**Searching over the strain along [001] under uniaxial stress for a wanted transverse strain of SiO2 (C2/c)**

This search concerns SiO2 (C2/c). We want its transverse strain to come to 0.07 %, within 0.01 %, by choosing the strain along [001] under uniaxial stress. Each setting is calculated with PET-MAD-S 1.6 in UPET. Settings in between cannot be run. The allowed settings are -1.6, -0.8, +0.8 and +1.6 %.

We start at +1.6 %. The result is 0.21 %. The first run used the setting at one end of the range, and its result was too high. Only settings on one side of it are left. The next run uses −0.8 %. It gives −0.03 %. By a straight line through the last two points, the target lies at about +0.20 %. We run at +0.8 %, the nearest setting. This gives 0.07 %. The result agrees with 0.07 % within the tolerance. The search ends after three runs.

All runs just described are gathered in the table below. Read it from top to bottom to follow the order of the work.

```
strain (%)	transverse strain (%)
1.6	0.21
-0.8	-0.03
0.8	0.07
```